## Biaxial strain in the (10-10) plane as a means to set the strain normal to the plane of AlN (wurtzite)

At which biaxial strain in the (10-10) plane does the strain normal to the plane of AlN (wurtzite) come to −1.6 %, within 0.2 %? This is answered with CHGNet 0.3.0+D3(BJ) in the chgnet package. Values can be obtained at -1.6, -0.8, +0.8 and +1.6 %, but not in between.

At −0.8 %, the first run gives 0.8 %.

So far the value is too high. It is known that a crystal that is stretched in a plane usually gets thinner across it. The search therefore moves to +1.6 %, which gives −1.5 %.

That is within the tolerance, so no further run is needed.